# A target minimum direct gap: choosing among crystals of space group P3m1

Suppose we need a minimum direct gap of 0.391 eV, within 0.050 eV, and have 9 crystals of space group P3m1 to choose from. Using r2SCAN+SOC in the unnamed plane-wave code, we calculate the minimum direct gap of one candidate after another. The structures used here come from an earlier relaxation with r2SCAN, a different method. This table lists the known mean atomic mass of each candidate.

| candidate | mean atomic mass (u) |
|---|---|
| Ca3SiS | 36 |
| HgGeS | 102 |
| MgHgTe2 | 120 |
| Al6Sb2AsP3 | 48 |
| Sr3SiS | 65 |
| Mg2Zn2TeS3 | 50 |
| Si7SnC8 | 26 |
| Cd4TeSe3 | 102 |
| Y3Sc2InN6 | 46 |

Earlier results for crystals of space group P3m1 show that those with a higher mean atomic mass mostly have a smaller minimum direct gap. We use this to guide the choice.

The first candidate is Y3Sc2InN6, with a minimum direct gap of 1.486 eV. Too high. We pick a crystal with a higher mean atomic mass, HgGeS (102 u), and get 1.632 eV. HgGeS does not follow the rule of thumb, since its result is further from the target. So mean atomic mass is only a rough guide, and the search continues. Since the value is too high, the next candidate has a higher mean atomic mass: MgHgTe2 with 120 u, giving 0.390 eV. That is close enough to the target of 0.391 eV, so this crystal is the answer.